Using HSEsol in VASP 6.6.1, we calculate the electron affinity of 9 films with (11-20) faces one at a time until one lies within 0.030 eV of 3.520 eV. The crystal structures were relaxed with PBEsol before these calculations. Earlier calculations give the band gap for every candidate. These values are collected in the following table.

```
candidate            crystal structure                    film  band gap (eV)
AlInSbAs(11-20)                    R3m                   4.3 Å            2.1
Cd3Ge5Pb2N10(11-20)                  –  8 Å, Pb at the surface            1.4
Al2PN(11-20)                      P3m1                   6.9 Å            2.4
Cd3TeSe2(11-20)                   P3m1                   4.4 Å            2.7
MgZnTe2(11-20)                     R3m                   8.8 Å            2.9
TiSiC2(11-20)                     P3m1                   4.9 Å            1.2
GaInSb2(11-20)                    P3m1                   6.7 Å            1.0
ScInSO(11-20)                        –   7 Å, O at the surface            1.9
AlIn2AsP2(11-20)                  P3m1                   4.1 Å            2.5
```

Within films with (11-20) faces, earlier results show that the electron affinity is mostly smaller when the band gap is larger. Candidates are chosen with this in mind. For MgZnTe2(11-20), the first candidate, the calculation gives 3.197 eV. This is too low, so the next candidate has a smaller band gap: Al2PN(11-20), with 2.4 eV. It gives 3.458 eV. Drawing a straight line through the last two results gives a band gap of about 2.3 eV for the target. Next, then, is AlInSbAs(11-20) (2.1 eV), with 3.528 eV. AlInSbAs(11-20) reaches 3.528 eV, close enough to 3.520 eV, after three runs.